Calculations with PET-MAD-S 1.6, run in UPET, are used here to find the biaxial strain in the (001) plane that brings the maximum zone-centre phonon frequency without LO shift of WMoO6 (P4mm) to 966.2 cm⁻¹ within 5.0 cm⁻¹. The search is confined to -1.5, -0.75, 0, +0.75 and +1.5 %, as these are the only settings at which runs can be made.

To begin with, a calculation at 0 % yields 991.4 cm⁻¹. With the value too high and no direction yet known, the next calculation goes to -1.5 %. It returns 1039.6 cm⁻¹. The last two points, joined by a straight line, suggest about +0.78 %. Taking the nearest setting, +0.75 %, the result is 967.9 cm⁻¹. This run at +0.75 % gives 967.9 cm⁻¹, close enough to 966.2 cm⁻¹. The search took three runs.